**Finding the biaxial strain in the (0001) plane at which Sc3Ga2InN6 (P3m1) reaches a given density**

The task is to determine at which biaxial strain in the (0001) plane the density of Sc3Ga2InN6 (P3m1) comes to 6.10 g/cm³ within 0.02 g/cm³. Each run is an r2SCAN calculation in the unnamed plane-wave code. In this exercise the calculations can be carried out only at the settings -3.6, -2.4, -1.2 and 0 %, so the answer must be chosen from among these values.

Our first run is made at 0 %, and it gives 6.00 g/cm³. At this stage the value is too low. It is known that stretching a crystal usually lowers its density, and so the setting −1.2 % should bring the value closer to the target. The run gives 6.11 g/cm³.

This falls within the tolerance, and with it the search ends after two runs in all. By interpolation between the runs, the exact target of 6.10 g/cm³ corresponds to about −1.09 %.